## Selection among elemental crystals by longitudinal speed of sound

Among 13 elemental crystals, which one has a longitudinal speed of sound of 5.9 km/s, to within 0.2 km/s? Candidates are calculated one after the other with MACE-MPA-0 in MACE. Values of the volume per atom from earlier calculations are available for each candidate and are shown in the table below.

```
candidate	structure	volume per atom (Å³)
Pd	fcc	15.5
Al	fcc	16.5
Ni	fcc	10.9
Ca	fcc	42.6
Ag	fcc	18.0
W	bcc	16.0
V	bcc	13.2
Sb	Pm-3m	30.0
C	Ia-3	5.5
Pt	fcc	15.7
Ir	fcc	14.3
Ge	diamond	23.4
Si	Ia-3	18.4
```

In earlier results for elemental crystals, those with a larger volume per atom have mostly shown a lower longitudinal speed of sound. The search makes use of this relation when selecting candidates. For W, the first crystal considered, the calculation gives 5.5 km/s. This is too low, so a crystal with a smaller volume per atom is chosen next: Pd, with a volume per atom of 15.5 Å³. It gives 4.2 km/s. The outcome for Pd runs against the rule of thumb, as it moves away from the target. The volume per atom is therefore not a complete guide, and further candidates are considered. As the result is too low, a candidate with a smaller volume per atom is taken next. For Ni (10.9 Å³), the calculation gives 6.2 km/s. A straight line through the last two results places the target at a volume per atom of about 11.6 Å³. Of the remaining candidates, V comes closest, at 13.2 Å³, and gives 5.8 km/s. With this result the search is complete after four runs. The crystal matches 5.9 km/s within the tolerance.